This section traces a search for the biaxial strain in the (0001) plane at which the volume per atom of Si4Ge3Sn2C3 (P3m1) equals 17.9 Å³, within 0.1 Å³, based on rev-vdW-DF2 calculations performed in Quantum ESPRESSO 7.5. No settings other than 0, +1.2, +2.4 and +3.6 % were considered in the runs.

A first calculation at 0 % gives a value of 17.5 Å³. The current value is too low, and the physics offers a clear guide here: stretching a crystal usually gives it more volume. Following this, the search turns to +1.2 %, where the value is 17.8 Å³. That result is close enough to the target, so no further runs are needed. In total the search took two runs.